# Matching a specified minimum direct gap among crystals that contain sulfur

This search determines which of 11 crystals that contain sulfur reaches a minimum direct gap of 1.53 eV within 0.08 eV. The minimum direct gap is obtained with PBEsol in the unnamed code, for one candidate per run.

Values of mean nearest-neighbour distance for all candidates are available from earlier calculations and are given in the table.

\begin{tabular}{lr}
\hline
candidate & mean nearest-neighbour distance (Å) \\
\hline
Be4S3O (P-43m) & 1.872 \\
Mg6Se5S (P3m1) & 2.535 \\
Pb5TeSeS3 (R3m) & 3.000 \\
Ca3GeS (Pnma) & 2.770 \\
CsCuMoS4 (F-43m) & 2.468 \\
InTlS2 (I4/mcm) & 2.698 \\
ZrSF2 (P4/mmm) & 2.167 \\
LiAgB2S4 (I-4) & 2.065 \\
ZnCu2SiS4 (I-4) & 2.204 \\
Zn2Cd3Se2S3 (R3m) & 2.447 \\
Zn5Cd5Te8S2 (Cm) & 2.599 \\
\hline
\end{tabular}

For crystals that contain sulfur, earlier results indicate that mean nearest-neighbour distance and minimum direct gap mostly move in opposite directions: a larger mean nearest-neighbour distance goes with a smaller minimum direct gap. This relation is used to select candidates.

Candidate 1: InTlS2. Calculated minimum direct gap: 0.65 eV.

Since the value falls short of the target, the search moves to a smaller mean nearest-neighbour distance. Zn2Cd3Se2S3, at 2.447 Å, gives 0.67 eV.

To raise the result, LiAgB2S4 is chosen, whose mean nearest-neighbour distance is smaller (2.065 Å). Its value is 2.35 eV.

From a linear estimate, the target corresponds to a mean nearest-neighbour distance near 2.251 Å. ZnCu2SiS4, with 2.204 Å, is the nearest remaining choice and gives 1.59 eV.

The search is complete: the crystal sought has been identified after four runs.